My question here is simple: what share of Si replaced by C brings the volume per atom of Si (C2/m) to 21.1 Å³, give or take 0.7 Å³? To find out, I ran PET-OMAD-S calculations in UPET 0.3.1. Only the following settings could be computed: 0, 12.5, 50, 75 and 100 %.

I began with 50 %, which gives 11.0 Å³.

Too low, but a single run does not show which way the value moves. A second run at 75 % gives 8.4 Å³.

Since that went the wrong way, I switched to 12.5 % on the other side, which gives 17.6 Å³.

That step went the right way but not far enough, so I went further, to 0 %. It gives 20.8 Å³.

That is close enough to the target of 21.1 Å³, so the search ends after four runs.